I want the strain along [1-100] under uniaxial stress at which Zn2CdS3 (P3m1) has a band gap of 1.85 eV, to within 0.01 eV. The runs are r2SCAN calculations in VASP. Runs are possible at -3.6, -2.4, -1.2 and 0 % only, so I have to work with those points.

Run 1, at 0 %, gives 1.94 eV. With the first run at an end of the range and its value too high, only settings on one side remain. I tried -1.2 % and got 1.90 eV.

A straight line through the last two runs reaches the target at about -2.7 %. The nearest available setting is -2.4 %, which gives 1.85 eV. That is inside the tolerance, and I need no further runs.